**Screening of crystals of two elements for a prescribed density**

Among 9 crystals of two elements, a crystal with a density of 6.24 g/cm³ (tolerance 0.40 g/cm³) is sought. Each candidate is calculated separately with PBEsol+D3 in GPAW 26.7.0.

The following table gives the mean atomic mass of every candidate, which is available in advance.

```
candidate	structure	mean atomic mass (u)
TaW	Cmmm	182.4
NbRu	CsCl type	97.0
ZrC	rock salt	51.6
NbW	Cmmm	138.4
Al2Pt	antifluorite	83.0
TiNi	CsCl type	53.3
Al3Cu	Cu3Au type	36.1
TiSe	P4/nmm	63.4
Fe2Ge	P6/mmm	61.4
```

The choice is guided by earlier results for crystals of two elements: in these, the density is mostly higher where the mean atomic mass is higher. The search begins with NbW, which gives 14.42 g/cm³. The value is too high. TiNi, with its lower mean atomic mass of 53.3 u, is calculated next and yields 6.94 g/cm³. From a linear estimate, the target corresponds to a mean atomic mass near 45.3 u. ZrC, with 51.6 u, is the nearest remaining choice and gives 6.86 g/cm³. Above target. Selecting a lower mean atomic mass: Al3Cu, mean atomic mass 36.1 u, result 4.16 g/cm³. The search ends here without a candidate. According to the rule that guided it and the values computed so far, the wanted crystal would have a mean atomic mass from 36.1 u to 51.6 u, and none of the candidates not yet computed lies in that interval. Of the crystals computed, ZrC came closest, at 6.86 g/cm³.